**Finding the biaxial strain in the (0001) plane that gives Ti2NbN3 (P-3m1) its wanted volume per atom**

The task: find the biaxial strain in the (0001) plane that gives Ti2NbN3 (P-3m1) a volume per atom of 10.030 Å³, within 0.008 Å³. We use PET-OMat-S in UPET. Only the settings -1.5, -1, -0.5 and 0 % are available for a run, and the search stays within them.

The search begins at 0 %, which gives 10.078 Å³. The current result is too high. Since stretching a crystal usually gives it more volume, the next run moves to -0.5 %, which gives 10.030 Å³. The search ends here, since the result matches 10.030 Å³ within the tolerance.